Which of 11 crystals that contain germanium has a minimum direct gap of 0.649 eV within 0.100 eV? To answer this, the minimum direct gap was calculated candidate by candidate using BEEF-vdW in VASP 6.6.1. Values of the mean nearest-neighbour distance from earlier calculations are collected below for all candidates.

\begin{tabular}{lr}
\hline
candidate & mean nearest-neighbour distance (Å) \\
\hline
HfTiGe2O8 (I-4) & 1.8426 \\
ZrHfGe2O8 (I-4) & 1.8540 \\
MgBeGe2As4 (I-4) & 2.3947 \\
Sc2Ge2O7 (C2/m) & 1.8269 \\
MgCdGe2P4 (I-4) & 2.4165 \\
Ge2N2O (Cmc2\_1) & 1.8088 \\
CdGeP2 (I-42d) & 2.4267 \\
Si7Ge (R3m) & 2.3694 \\
ZnBeGe2N4 (I-4) & 1.8613 \\
SiGeO4 (I4\_1md) & 1.7984 \\
HfGe2SnO8 (I-4) & 1.8537 \\
\hline
\end{tabular}

For crystals that contain germanium, earlier results indicate that the minimum direct gap tends to be smaller when the mean nearest-neighbour distance is larger. This was used to select the next candidate.

The search starts with SiGeO4, which gives 2.759 eV. This is above the target, so a crystal with a larger mean nearest-neighbour distance was chosen next: Si7Ge, whose mean nearest-neighbour distance is 2.3694 Å. It gives 1.381 eV. Too high. Moving to a larger mean nearest-neighbour distance, the next candidate is CdGeP2 (2.4267 Å), which yields 0.621 eV. This crystal meets the criterion, and the search stops here.